This search looked for the biaxial strain in the (001) plane that brought the volume per atom of Nb5V2C3N4 (Imm2) to 10.082 Å³, within 0.030 Å³, using PET-OMAD-S calculations in UPET 0.3.1. The calculations could be set up only at the following settings: -2.4, -1.2, 0, +1.2 and +2.4 %.

The first calculation was done at 0 % and gave 10.210 Å³. At this point the result was too high. It is known that stretching a crystal usually gives it more volume, so the search moved to -1.2 %. This gave 10.064 Å³.

With 10.064 Å³ at -1.2 %, the target was met and the search stopped after two runs. By interpolation between the runs, the value would be exactly 10.082 Å³ at about -1.05 %.